Problem: which of 8 crystals of two elements has a density of 4.835 g/cm³, within 0.200 g/cm³? The density is calculated with PBEsol in VASP, one candidate at a time. The table below gives the known mean atomic mass of each candidate.

\begin{tabular}{lr}
\hline
candidate & mean atomic mass (u) \\
\hline
MnSi (zinc blende) & 41.51 \\
InSb (P4/mmm) & 118.29 \\
NbSb2 (C2/m) & 112.14 \\
SnSe2 (P6/mmm) & 92.22 \\
AuAs (Imm2) & 135.95 \\
AlFe (CsCl type) & 41.41 \\
CF4 (Im-3m) & 17.60 \\
IrO (CsCl type) & 104.11 \\
\hline
\end{tabular}

Among crystals of two elements, a higher mean atomic mass has mostly gone with a higher density in earlier results. The search uses this as a guide.

1. For NbSb2, the first candidate, the calculated density is 8.403 g/cm³.
2. Too high, so a lower mean atomic mass is chosen: SnSe2, at 92.22 u. Result: 6.713 g/cm³.
3. Too high. Next is a crystal with a lower mean atomic mass, namely MnSi (41.51 u), which gives 3.653 g/cm³.

The search ends without a match. From the results so far and the rule that guided the search, the wanted crystal should have a mean atomic mass between 41.51 u and 92.22 u, but none of the untried candidates falls in that interval. The closest result was that of MnSi, at 3.653 g/cm³.